Which of 13 crystals that contain strontium has a bulk modulus of 119 GPa, within 6 GPa? We calculate bulk modulus for one candidate at a time, at the MACE-MPA-0 level with MACE 0.3.16.

From earlier calculations, the formation energy of every candidate is already known and is given in the following table.

| candidate | formation energy (eV/atom) |
|---|---|
| Sr4Ti2TaNbO12 (I4/mmm) | -3.1591 |
| SrMnSi2 (I4/mmm) | -0.2068 |
| SrAgO2 (P4/mmm) | -1.5982 |
| Sr2TiReO6 (Fm-3m) | -2.7382 |
| SrCaSn2O6 (Fm-3m) | -2.2832 |
| BaSrZr2O6 (Fm-3m) | -3.3641 |
| BaSrGa4 (Pmmm) | -0.4913 |
| SrNb2PbO6 (Fm-3m) | -2.4937 |
| Rb5Sr2As3 (I4/mmm) | -0.5341 |
| Sr2HgBi2 (Ibam) | -0.6580 |
| BaSrIrO4 (I4mm) | -2.0318 |
| BaSrAl8 (C2/m) | -0.2345 |
| Sr2NbBiO6 (P4/mmm) | -2.4057 |

The choice of candidates relies on a trend from earlier results for crystals that contain strontium: a higher formation energy mostly goes with a lower bulk modulus. The calculation for BaSrGa4 comes first and returns 36 GPa. Since the value is too low, SrCaSn2O6 is tried next, having a lower formation energy of -2.2832 eV/atom. It yields 146 GPa. The linear estimate for formation energy is about -1.8434 eV/atom. Of the remaining candidates, BaSrIrO4 (-2.0318 eV/atom) is nearest and returns 113 GPa. With this, the crystal sought is found after three runs.